WMoO6 (single layer): film height as controlled by biaxial strain in its plane

Using PET-OMAD-S in UPET, the biaxial strain in its plane was adjusted from run to run to bring the film height of WMoO6 (single layer) to 6.236 Å, within 0.010 Å. The available settings are limited to -2.4, -1.2, 0, +1.2 and +2.4 %.

The first run, at +1.2 %, gives 6.298 Å. Being too high, the first result leaves the direction open. A second run at −1.2 % returns 6.438 Å. Drawing a straight line through the last two results puts the target near +2.3 %. At +2.4 %, the nearest setting available, the value is 6.241 Å. That lies close enough to 6.236 Å, and the search stops after three runs.

All of the runs described above are given in the following table, in the order in which they were made.

| strain (%) | height (Å) |
|---|---|
| 1.2 | 6.298 |
| −1.2 | 6.438 |
| 2.4 | 6.241 |